We look among 10 crystals of space group P6_3mc that contain sulfur for one with a density of 4.76 g/cm³, within 0.10 g/cm³. Each candidate is calculated separately with PBE in VASP 6.6.1. As a guide we use the mean atomic mass, known for all candidates and listed below.

\begin{tabular}{lr}
\hline
candidate & mean atomic mass (u) \\
\hline
CdS & 72.23 \\
CdHg2S3 & 101.63 \\
Cd4SeS3 & 78.10 \\
Mg2BeS3 & 25.63 \\
Cd3Se2S & 87.87 \\
Be3Se2S & 36.17 \\
ZnCd2S3 & 64.40 \\
MgS & 28.18 \\
ZnS & 48.72 \\
Cd3SeS2 & 80.05 \\
\hline
\end{tabular}

Among crystals of space group P6_3mc that contain sulfur, a higher mean atomic mass has so far mostly gone with a higher density. This guides the choice of the next candidate.

We start with MgS and obtain 2.03 g/cm³.

With the value too low, the next choice is Cd3SeS2, which has a higher mean atomic mass of 80.05 u and gives 4.82 g/cm³.

We have found the crystal we were looking for, after two runs.